For NbWMo2Se8 (P3m1), the pressure giving a volume per atom of 16.99 Å³, with a tolerance of 0.10 Å³, was searched for. The calculations were carried out at the GFN1-xTB level using tblite. Only the settings 0, 2, 4, 6 and 8 GPa can be used for the runs.

At 0 GPa, a value of 19.02 Å³ was obtained in the first run. A value that is too high has been obtained up to this point. Since pressure lowers the volume per atom, the setting 2 GPa is selected next, and the result is 18.35 Å³.

The last two results, joined by a straight line, place the target at about 6.1 GPa. At 6 GPa, the nearest setting available, 17.41 Å³ was obtained. Drawing a straight line through the last two points yields about 7.8 GPa for the target. The next run was therefore performed at 8 GPa, giving 17.04 Å³. The tolerance is met, and the search is concluded with four runs in total.